We searched among 12 films that contain oxygen for one with an ionisation energy of 7.703 eV, within 0.100 eV, calculating the ionisation energy with PBEsol in Quantum ESPRESSO for one candidate at a time.

The following table gives, for each candidate, the band gap known from earlier calculations.

| candidate | crystal structure | film | band gap (eV) |
|---|---|---|---|
| BiVO4(001) | I4_1/a | 8.7 Å | 2.02 |
| MgZnCdO3(100) | Imm2 | 5.0 Å | 1.15 |
| ScAl2GaO6(10-10) | P-3m1 | 10.9 Å | 2.43 |
| BaSr4O5(010) | Immm | 5.2 Å | 2.17 |
| HfTiO4(100) | P2_1 | 14.6 Å | 2.31 |
| ZrTiO4(001) | C2/m | 19.4 Å | 3.00 |
| SrLaGaO4(100) | I4mm | 7.7 Å | 2.83 |
| HfNbO4(100) | P-42_1m | 9.6 Å | 0.41 |
| Ga3InO6(100) | – | 12 Å, In at the surface | 2.14 |
| NaNO2(100) | Imm2 | 3.5 Å | 2.83 |
| Li2TaNbO6(010) | Amm2 | 6.6 Å | 3.99 |
| LiTaO3(100) | Cmcm | 9.9 Å | 3.40 |

Earlier results for films that contain oxygen link a larger band gap to a higher ionisation energy in most cases, and this tendency served as a guide in choosing among them. For the first candidate, Li2TaNbO6(010), we obtain an ionisation energy of 7.841 eV. This is above the target, so we turned to a crystal with a smaller band gap, namely LiTaO3(100) (3.40 eV), which gives 7.666 eV. The crystal thus meets the target of 7.703 eV within the tolerance and is the one the search was aimed at.